# Which biaxial strain in the (001) plane gives BaSrTiSnO6 (F-43m) the wanted minimum direct gap

Calculations with LDA in VASP serve to determine the biaxial strain in the (001) plane at which BaSrTiSnO6 (F-43m) reaches a minimum direct gap of 3.23 eV, within 0.01 eV. The accessible settings are limited to -4.5, -3, -1.5 and 0 %, and no intermediate values can be run.

A first run at 0 % yields 3.20 eV. Because the opening run used the extreme setting and fell short of the target, the remaining options all lie on one side of it. Next in line is −3 %, with a result of 3.26 eV. Drawing a straight line through the last two results points to about −1.5 %. At −1.5 %, the nearest setting available, the result is 3.23 eV. The target of 3.23 eV is met at −1.5 %, with 3.23 eV, after three runs.